The aim is to find, among 12 crystals of space group Pm that contain sulfur, one with a band gap of 0.571 eV to within 0.070 eV. Candidates are calculated one after another using r2SCAN in VASP. For the relaxation of the structures, which was done first, PBEsol was used. The mean atomic mass is already known for every candidate and is listed below.

| candidate | mean atomic mass (u) |
|---|---|
| Mg2ZnCdS3O | 42.3 |
| Pt3SnTe2Se3S3 | 107.7 |
| Ge2SeSO6 | 35.2 |
| Ta3VS10 | 65.3 |
| Cd6Te3Se2S | 103.9 |
| La8Se3S3N4 | 83.4 |
| Cd4Te2SeS | 102.0 |
| InSbTe2S | 104.8 |
| Ta2W2Te6SeS | 133.9 |
| Sb4SeS3I4 | 97.5 |
| Pt4Te2Se3S3 | 114.1 |
| Zr2Sn2Te3SeS4 | 84.2 |

For crystals of space group Pm that contain sulfur, earlier results indicate that the band gap is mostly smaller where the mean atomic mass is higher. This trend guides the choice.

1. As a starting point, InSbTe2S is calculated, giving a band gap of 0.276 eV.
2. A lower mean atomic mass is needed after this low result, and Cd4Te2SeS, at 102.0 u, is calculated next, giving 0.606 eV.

In total two runs were needed to find the crystal that was looked for.